Among 10 crystals of three elements, the task is to identify a crystal whose bulk modulus equals 61 GPa within 1 GPa. Each candidate in turn is calculated with PBE+D3(BJ) in CP2K 2026.2. Earlier calculations provide the volume per atom of each candidate, and the table below summarises them.

| candidate | structure | volume per atom (Å³) |
|---|---|---|
| Ga4SbAs3 | P-43m | 24.6 |
| Cd2SeS | R3m | 27.1 |
| Zn3TeSe2 | P-3m1 | 20.2 |
| Cd4TeSe3 | P-43m | 30.5 |
| KLi3I4 | Pm-3m | 31.1 |
| GeSeS | P3m1 | 20.8 |
| Al2SbAs | R3m | 26.0 |
| Hg6SeS5 | P-4m2 | 26.7 |
| ZnSnO3 | R32 | 11.8 |
| Mg2SeS | R3m | 24.6 |

Among crystals of three elements, earlier results show that those with a larger volume per atom mostly have a lower bulk modulus. This trend guided the choice of candidates.

The first calculation is made for Hg6SeS5 and gives 55 GPa. This is too low, so a crystal with a smaller volume per atom is tried next: Al2SbAs, whose volume per atom is 26.0 Å³. It gives 61 GPa. The result agrees with the target of 61 GPa within the tolerance, and the search among the crystals ends here.